### Screening crystals that contain sulfur for a specified volume per atom

To find a crystal with a volume per atom of 14.130 Å³, within 0.400 Å³, among 12 crystals that contain sulfur, the candidates are calculated successively with AM05 in SIESTA 5.4.2.

Known values of the mean atomic mass for all candidates are collected in the table below.

```
candidate     structure  mean atomic mass (u)
GeS             WC type                 52.34
PbS           NiAs type                119.63
Mg4Al6SO12        I-43m                 21.01
In2CuAgSe2S2         C2                 77.89
ScP2S4I          P4/mmm                 45.26
CuInS2            I-42d                 60.62
TaNb2SbC2S2        Pmm2                 72.08
LiAl5S8           F-43m                 28.45
Mg3ZnS4          P4/mmm                 33.32
ZnCd3S4              Cm                 66.36
MgHgS2              R3m                 72.25
Ag3TeS3Cl           R3m                 72.86
```

Among crystals that contain sulfur, a higher mean atomic mass has in earlier results mostly gone together with a larger volume per atom. The search draws on this tendency.

The first candidate is TaNb2SbC2S2, for which the volume per atom comes out as 15.000 Å³. Since the value exceeds the target, the next candidate should have a lower mean atomic mass. The choice falls on ZnCd3S4 (66.36 u), which gives 23.731 Å³. Against the expected tendency, ZnCd3S4 lies further from the target than before. The mean atomic mass evidently does not determine the outcome on its own, and the search proceeds. Being too high, this value points to a crystal with a lower mean atomic mass. Mg4Al6SO12, with 21.01 u, is calculated next and gives 14.006 Å³. This crystal thus satisfies the criterion, and the search ends here.